The question was which of 12 crystals of space group Pm-3m would reach a transverse speed of sound of 2.04 km/s, to within 0.10 km/s. To answer it, the transverse speed of sound was calculated for one candidate after another with WC, using SIESTA.

The following table gives the mean nearest-neighbour distance of the candidates, which had been calculated earlier.

| candidate | mean nearest-neighbour distance (Å) |
|---|---|
| SnPb3Te4 | 3.2176 |
| Ti3NbN4 | 2.1372 |
| Pb4Se3S | 3.0500 |
| Li8Se3S | 2.5383 |
| Sr3PbO4 | 2.5733 |
| Mg3SnSe4 | 2.8312 |
| Li8SeS3 | 2.4985 |
| Pb4SeS3 | 2.9988 |
| MgSn3Se4 | 2.9548 |
| SrPb3O4 | 2.5929 |
| Mg8Si3Ge | 2.7553 |
| Mg8SiGe3 | 2.7604 |

Earlier results showed a trend for crystals of space group Pm-3m: those with a larger mean nearest-neighbour distance mostly had a lower transverse speed of sound. This guided which candidate was tried. I started with Sr3PbO4, which gave 2.99 km/s. To bring the value down, a candidate with a larger mean nearest-neighbour distance was needed. The choice was Mg3SnSe4, at 2.8312 Å, and its result was 2.83 km/s. This was too high, so a crystal with a larger mean nearest-neighbour distance was chosen next: Pb4SeS3, whose mean nearest-neighbour distance was 2.9988 Å. It gave 2.06 km/s. Since this was close enough to 2.04 km/s, this crystal was the one looked for and the search ended after three runs.